We're looking among 12 crystals that contain tungsten for one with a formation energy of -2.45 eV/atom, to within 0.08 eV/atom. We work through them one by one, using PBEsol in VASP. The table below collects the mean nearest-neighbour distance of the candidates, as found in earlier calculations.

```
candidate          mean nearest-neighbour distance (Å)
Al4CuW (I4/mmm)                                 2.5810
WMoO4 (Cmmm)                                    1.9625
LiW6Se8 (R-3)                                   2.5341
BaMnWSiO6 (F-43m)                               2.1178
TiAl3Co3W (R-3m)                                2.5881
W3PN2 (R32)                                     2.1835
Cu5IrWMo (Amm2)                                 2.5381
Nb6WAs5C2 (P3m1)                                2.4571
TiTaW2Mo4 (R-3m)                                2.7118
FeNi2W7 (Amm2)                                  2.5842
TiWO5 (I4mm)                                    1.8490
Ti3WC4 (Pm-3m)                                  2.1487
```

In crystals that contain tungsten, the trend from earlier results is that the formation energy is mostly higher where the mean nearest-neighbour distance is larger. We'll let that guide the choice.

First up is LiW6Se8: -0.42 eV/atom. The value being too high, the search turns to TiWO5, which has a smaller mean nearest-neighbour distance (1.8490 Å). Its calculated value is -2.44 eV/atom. This one meets the target of -2.45 eV/atom within the tolerance, which makes it the crystal we were after.